The goal is a volume per atom of 21.75 Å³ for ZnSe (zinc blende), with a tolerance of 0.06 Å³. We vary the pressure and calculate each case with PBEsol in VASP. The choice is restricted. Runs are possible at 0, 1, 2 and 4 GPa, and not at values in between.

Our first run is at 4 GPa. It yields 21.22 Å³. Here the result is too low. Since pressure lowers the volume per atom, we can tell where to look rather than guess. The next run uses 1 GPa, and it yields 22.07 Å³.

A straight line through the last two runs reaches the target at about 2.1 GPa. The nearest available setting is 2 GPa, which gives 21.77 Å³. The result lies within the tolerance, so no further runs are needed.

The following table sums up the runs. They are listed in the same order as they were performed.

```
pressure (GPa)  volume per atom (Å³)
4                              21.22
1                              22.07
2                              21.77
```